For Na2TaNbO6 (Pmm2), the aim is to find the pressure at which the change in volume per atom becomes -1.827 %, within 0.200 %. This was done with r2SCAN, using VASP. Keep in mind that we can run it at 3, 6, 9 and 12 GPa, and at no other setting.

I started at 9 GPa, which gave -4.434 %. This is below the target, but a single run doesn't show which way to move. A second run at 6 GPa gave -3.140 %. The linear estimate from the two latest runs is about 3.0 GPa. At 3 GPa, the nearest setting available, the result was -1.709 %. That meets the target within the tolerance, so there was no need to go further. In all, the search used three runs.